# Screening of crystals of space group P6_3/mmc by transverse speed of sound

Target: transverse speed of sound of 3.7 km/s, within 0.1 km/s, among 14 crystals of space group P6_3/mmc. Method PBEsol, program unnamed, one candidate per run.

The volume per atom of each candidate, taken from earlier calculations, is listed below.

```
candidate,volume per atom (Å³)
BaTiO3,12.95
Ti3AlC2,12.43
Nb2Al3Pt,15.40
Cu3Sn,13.83
CdWN2,11.24
ThHg2,24.90
Ta2Al3C4,11.05
CeNiAs,18.52
Nb2PbC,16.15
MgHfSi,17.33
Ta2Al3Rh,15.06
InTlS2,23.32
Al3Rh,15.12
Au,17.02
```

Earlier results for crystals of space group P6_3/mmc show that those with a larger volume per atom mostly have a lower transverse speed of sound. This trend, which holds for crystals of space group P6_3/mmc, was used to guide the choice.

The first candidate is Al3Rh. Its transverse speed of sound comes out as 3.3 km/s. Since the result is too low, Cu3Sn follows, its volume per atom being smaller at 13.83 Å³. It gives 2.2 km/s. The result for Cu3Sn moved away from the target, against the rule of thumb. The volume per atom is therefore not all that counts. The search is continued. Since the result is too low, Ta2Al3C4 follows, its volume per atom being smaller at 11.05 Å³. It gives 4.3 km/s. Linear estimate: volume per atom about 11.84 Å³. The closest remaining candidate is Ti3AlC2, at 12.43 Å³. Result: 5.6 km/s. Contrary to expectation, Ti3AlC2 lies further from the target. So the volume per atom alone does not decide the outcome, and the search goes on. To bring the value down, BaTiO3 is calculated (volume per atom 12.95 Å³, larger): 3.7 km/s. Result accepted: BaTiO3, with 3.7 km/s against a target of 3.7 km/s, after five runs in all.